Among 12 crystals of space group Pm, we look for a minimum direct gap of 3.460 eV, within 0.200 eV. Calculations with GLLB-SC in GPAW test the candidates one after another. The geometry was not relaxed here. That step used PBEsol beforehand. Each candidate comes with a known mean atomic mass:

| candidate | mean atomic mass (u) |
|---|---|
| ZrSi5N8 | 24.6 |
| CdPbS2O6 | 48.0 |
| TiSi5N8 | 21.5 |
| Ta3SbO10 | 58.9 |
| TiWO5 | 44.5 |
| AlInAsP | 61.9 |
| Cd6HgPbSe8 | 107.1 |
| TaNbSb2O10 | 48.4 |
| Pb4SeS3 | 125.5 |
| Ta3NbO10 | 56.8 |
| Ge5SnSe6 | 79.6 |
| Zn2AlGa2InO8 | 38.6 |

Earlier results for crystals of space group Pm show a trend. Those with a higher mean atomic mass mostly have a smaller minimum direct gap. This guides the choice.

We start with TiWO5. The result is 3.010 eV.

That is too low. So a crystal with a lower mean atomic mass comes next: ZrSi5N8, whose mean atomic mass is 24.6 u. It gives 4.800 eV.

By a straight line through the last two points, the target needs a mean atomic mass near 39.5 u. Zn2AlGa2InO8 is closest, at 38.6 u, and gives 3.491 eV.

This is within the tolerance. It is the crystal we were looking for.